**Worked example: tuning the transverse strain of FeNi (R-3m) through the strain along [0001] under uniaxial stress**

The task in this exercise is to find the strain along [0001] under uniaxial stress that brings the transverse strain of FeNi (R-3m) to 0.098 %, to within 0.020 %, using EAM as implemented in LAMMPS 22 Jul 2025. Calculations are available only at the following settings: -1, -0.5, +0.5 and +1 %.

Starting at +1 %, the calculation yields -0.186 %. So far the result is too low. We know that a crystal that is stretched in one direction usually shrinks across it. Following that, the next run uses -0.5 % and yields 0.101 %. Since this result is within the tolerance of the target, no further run is needed.